**Identification of a crystal with a given net spin moment per atom among films with (010) faces**

It was to be determined which of 12 films with (010) faces has a net spin moment per atom of 1.99 μB within 0.09 μB. Candidates were calculated one after the other using the unnamed plane-wave code at the r2SCAN level. The crystal structures had been relaxed beforehand with PBE.

Values of density of states near the Fermi level from earlier calculations are collected below for all candidates.

<table>
<tr><th>candidate</th><th>crystal structure</th><th>film</th><th>DOS within 0.2 eV of the Fermi level (states/eV per atom)</th></tr>
<tr><td>TiAl2CoPt2(010)</td><td>Amm2</td><td>3.9 Å</td><td>0.7</td></tr>
<tr><td>Mn2WB4(010)</td><td>Immm</td><td>4.6 Å</td><td>0.5</td></tr>
<tr><td>Fe3Co(010)</td><td>–</td><td>8 Å, Co at the surface</td><td>0.7</td></tr>
<tr><td>FeB(010)</td><td>Pnma</td><td>8.8 Å</td><td>0.5</td></tr>
<tr><td>Fe3Co2B5(010)</td><td>–</td><td>7 Å, Co at the surface</td><td>0.5</td></tr>
<tr><td>Li2CrO3(010)</td><td>Cc</td><td>12.7 Å</td><td>0.3</td></tr>
<tr><td>TiRuO4(010)</td><td>Cmmm</td><td>13.3 Å</td><td>0.3</td></tr>
<tr><td>MnFe3(010)</td><td>Cmmm</td><td>4.0 Å</td><td>1.3</td></tr>
<tr><td>GdScSi2(010)</td><td>Amm2</td><td>8.3 Å</td><td>0.6</td></tr>
<tr><td>Fe3CoNiPt(010)</td><td>Amm2</td><td>5.6 Å</td><td>0.8</td></tr>
<tr><td>Fe6CoCu(010)</td><td>–</td><td>8 Å, Cu at the surface</td><td>0.6</td></tr>
<tr><td>Mn2Fe3B5(010)</td><td>–</td><td>7 Å, Mn at the surface</td><td>0.4</td></tr>
</table>

In earlier results for films with (010) faces, candidates with a higher density of states near the Fermi level mostly showed a larger net spin moment per atom as well. The search is directed accordingly. A first calculation for MnFe3(010) gave 2.74 μB. A result above the target was obtained, so Fe3CoNiPt(010) was selected, having a lower density of states near the Fermi level of 0.8 states/eV per atom. The calculation gave 2.05 μB. This crystal is therefore the one that was sought, and the search is ended.